We ask at which pressure the change in volume per atom of Ba2TiNbO6 (P4/mmm) reaches -1.47 %, within 0.20 %, and answer with AM05 calculations in SIESTA 5.4.2. The answer has to come from a fixed set of settings, because runs are possible only at 2.5, 5, 7.5 and 10 GPa.

The first run, at 10 GPa, gives -4.97 %. Our first choice is the setting at one end of the range, and the result is too low. Only one side is left to search. We continue with 7.5 GPa, which gives -3.85 %. The last two runs, joined by a straight line, put the target at about 2.2 GPa. We take 2.5 GPa as the nearest setting and find -1.36 %. With this value inside the tolerance, the search is complete after three runs.

Here are all the runs from this section, in the order we carried them out.

```
pressure (GPa)  change in volume (%)
10                             -4.97
7.5                            -3.85
2.5                            -1.36
```